The aim is the biaxial strain in the (0001) plane at which the volume per atom of K2Zn2CO (P-6m2) comes to 18.83 Å³, within 0.04 Å³. The runs use PBE in Quantum ESPRESSO. The accessible settings are limited to -1, 0, +1 and +2 %.

The search starts at 0 %, which gives 19.07 Å³.

So far the result is too high. Because stretching a crystal usually gives it more volume, the search moves to −1 %. The result there is 18.83 Å³.

This matches the target within the tolerance. The search ends here, after two runs.